# Search for a specified band gap among crystals of 5 elements

The task is to identify which of 13 crystals of 5 elements has a band gap of 2.9 eV, within 0.1 eV. The band gap is calculated for one candidate at a time with LDA in VASP 6.6.1. All crystal structures had been relaxed with PBE before the present calculations were made.

Each candidate is listed below together with its known mean atomic mass.

| candidate | structure | mean atomic mass (u) |
|---|---|---|
| YInSiGeO7 | P1 | 37.9 |
| BaSrTiRuO6 | P4/nmm | 47.0 |
| BaSr3Sc2Nb2O12 | P4mm | 43.4 |
| AlInSiGeO7 | P1 | 32.2 |
| HfTi2TaNb2N6 | Pmm2 | 60.4 |
| Ba4ZnCd3Se4O4 | Pm | 83.2 |
| SiGeCSO | Cc | 32.2 |
| ZrHfSiGeO8 | P2 | 41.5 |
| Ti2WMoCN | Imm2 | 66.9 |
| Mn2Cd2AsPI2 | P3m1 | 86.8 |
| Mn3Co3SbAsP | P-6 | 63.3 |
| Zn4Si2GeSnN8 | P1 | 38.8 |
| CsK3Ag2BiSb | Pm | 99.6 |

Among crystals of 5 elements, a higher mean atomic mass has in earlier results mostly gone with a smaller band gap. The choice of candidates is guided accordingly. The search begins with Mn2Cd2AsPI2. Its band gap is calculated as 0.0 eV. Since the result falls short of the target, the next candidate should have a lower mean atomic mass. This is YInSiGeO7 (37.9 u), which gives 3.0 eV. This crystal meets the target of 2.9 eV within the tolerance and is the one sought.